To find the biaxial strain in the (001) plane at which Zr2FeBiTe2 (P-4m2) attains a maximum atomic spin moment of 2.43 μB, within 0.01 μB, we performed a series of PBEsol calculations with GPAW. Since runs are possible only at -3, -1.5, 0, +1.5 and +3 %, the answer is restricted to these values.

Starting at 0 %, we obtain 2.37 μB. Being too low, this result called for a second run to establish the direction of change. At −3 %, we obtain 2.28 μB.

Drawing a straight line through the last two points suggests that the target is reached at roughly +2.0 %. At the nearest available setting, +1.5 %, the calculation yields 2.42 μB. The result is thus within the tolerance, and the search concluded after three runs in total.